I looked for the biaxial strain in the (001) plane that gives AuPdSn8 (C222) a mean nearest-neighbour distance of 2.8340 Å, allowing 0.0008 Å either way. The calculations use MACE-MPA-0 in MACE. The available runs cover -1.5, -0.75, 0, +0.75 and +1.5 % and nothing in between.

Starting at 0 %, I obtain 2.8376 Å. At this point the value was too high, and it is known that stretching a crystal usually moves its atoms apart. Following that, I tried −0.75 %, which gave 2.8338 Å. This lies close enough to the target of 2.8340 Å, and I stopped after two runs. An interpolation between the runs puts exactly 2.8340 Å at about −0.711 %.